What strain along [010] under uniaxial stress brings the mean nearest-neighbour distance of In2TeSe (Cm) to a target value

Which strain along [010] under uniaxial stress brings the mean nearest-neighbour distance of In2TeSe (Cm) to 2.7609 Å, give or take 0.0005 Å? The calculations below, done with PBE+D3(BJ) in the unnamed plane-wave code, settle it. Runs were only possible at -2.4, -1.6, -0.8 and 0 %, so the answer is limited to those points.

First try: −2.4 %, which gives 2.7542 Å.

Given that stretching a crystal usually moves its atoms apart and that the result is too low, −0.8 % is next. That run returned 2.7608 Å. That is within tolerance of the target, so the search stops here.